Among 10 crystals of space group R-3m, the search looks for an elastic constant C13 of 34 GPa, within 2 GPa. Each candidate receives its own calculation with PBE in VASP. Earlier calculations give the volume per atom of each candidate, as the following table lists.

| candidate | volume per atom (Å³) |
|---|---|
| LiPO2 | 9.877 |
| Li4BrCl3 | 17.989 |
| NaLi6BiO6 | 10.807 |
| LiSbO2 | 12.896 |
| CdPb3S4 | 25.401 |
| MgZn4O5 | 10.081 |
| BaSrF4 | 18.729 |
| LiAsO2 | 10.862 |
| Sn2TeSe | 30.223 |
| AlAuO2 | 11.296 |

For crystals of space group R-3m, earlier results link a larger volume per atom to a lower elastic constant C13 in most cases. The choice of the next candidate follows this trend. AlAuO2 comes first and gives 92 GPa. The value is too high, so CdPb3S4, with a larger volume per atom of 25.401 Å³, comes next and gives 43 GPa. The last two results, joined by a straight line, point to a volume per atom of about 27.992 Å³. Sn2TeSe (30.223 Å³) lies nearest and gives 33 GPa. This matches the target of 34 GPa, and the search ends after three runs.